Among 14 crystals that contain lithium, one with a density of 2.08 g/cm³, to within 0.30 g/cm³, is sought. Each candidate is calculated in turn with LDA in Quantum ESPRESSO.

Known values of the mean atomic mass for all candidates are given below.

```
candidate      structure  mean atomic mass (u)
LiHO              P4/nmm                   8.0
LiI            rock salt                  66.9
Li4H3I             Pm-3m                  19.7
LiAlPI               R3m                  47.9
Li2CuP          P6_3/mmc                  27.1
Li2InPt            F-43m                  80.9
LiCdAuSn           F-43m                 108.8
LiInSi      half-Heusler                  49.9
NaLi3S2            Fd-3m                  18.0
Li3Zn2SbO6          C2/m                  30.8
LiNbO3              C2/m                  29.6
Li7TaO6               R3                  23.3
Li2MoSnO6            R-3                  32.5
LiGa3         Cu3Au type                  54.0
```

Earlier results for crystals that contain lithium show that those with a higher mean atomic mass mostly have a higher density. This trend guided the choice of candidates.

The first candidate is LiCdAuSn, with a density of 10.04 g/cm³. The result exceeds the target. NaLi3S2, whose mean atomic mass is lower at 18.0 u, follows and gives 1.88 g/cm³. This crystal satisfies the target, and no further candidates are needed.